## Finding a crystal with a set shear modulus among crystals of space group Immm that contain oxygen

Candidates: 10 crystals of space group Immm that contain oxygen. Target shear modulus: 98 GPa, within 2 GPa. Method: MACE-MPA-0 in MACE, one candidate at a time.

The mean nearest-neighbour distance of every candidate is known from earlier calculations. It is listed below.

```
candidate    mean nearest-neighbour distance (Å)
SiGeSn6O16                                1.9576
Ir3SnO8                                   2.0035
Mg3Zn2O5                                  2.1260
SiGe3Sn4O16                               1.9148
ZrTiGe2O8                                 1.9495
Ti2TaNbO8                                 2.0113
Sr3Cu2O5                                  2.1567
Zn4CoO5                                   2.1597
BaSrCu6O8                                 2.0432
ZnCd2O3                                   2.2470
```

For crystals of space group Immm that contain oxygen, mean nearest-neighbour distance and shear modulus tend to move in opposite directions. Earlier results show a larger mean nearest-neighbour distance mostly paired with a lower shear modulus. This steers the choice. BaSrCu6O8 is calculated first. It gives 37 GPa. Too low. SiGe3Sn4O16, with a smaller mean nearest-neighbour distance of 1.9148 Å, comes next. It yields 109 GPa. A straight line through the last two results points to a mean nearest-neighbour distance of roughly 1.9344 Å. Among those left, ZrTiGe2O8 is nearest with 1.9495 Å. Its result is 102 GPa. A straight line through the last two results puts the target at a mean nearest-neighbour distance of about 1.9693 Å. Of the remaining candidates, SiGeSn6O16 comes nearest, at 1.9576 Å. It gives 98 GPa. This is the crystal that was looked for. The search took four runs.